This search targets a mean nearest-neighbour distance of 2.83 Å (within 0.03 Å) among 10 crystals that contain aluminium. I calculate candidates one by one with WC in GPAW.

Below, the candidates are listed with their mean atomic mass, which is already known.

| candidate | mean atomic mass (u) |
|---|---|
| MgAlGaO4 (Imma) | 26 |
| CsAlSe2 (Fd-3m) | 79 |
| Al3GaAs2P2 (P-4m2) | 45 |
| TiAlCoMo (Pmmm) | 57 |
| Al2GaAs3 (P3m1) | 58 |
| LaAlGa (P-6m2) | 79 |
| Al3GaAs2N2 (P-4m2) | 41 |
| AlInHgTe2S2 (C2) | 95 |
| Al3GaAs3P (Cm) | 51 |
| Al3As2P (Cm) | 44 |

For crystals that contain aluminium, earlier results indicate that the mean nearest-neighbour distance is mostly larger where the mean atomic mass is higher. This guides my choice.

A first calculation for MgAlGaO4 yields 1.95 Å.

Too low. A crystal with a higher mean atomic mass comes next, namely CsAlSe2 at 79 u, which gives 2.85 Å.

The value agrees with 2.83 Å within the tolerance, so this crystal is the answer to the search.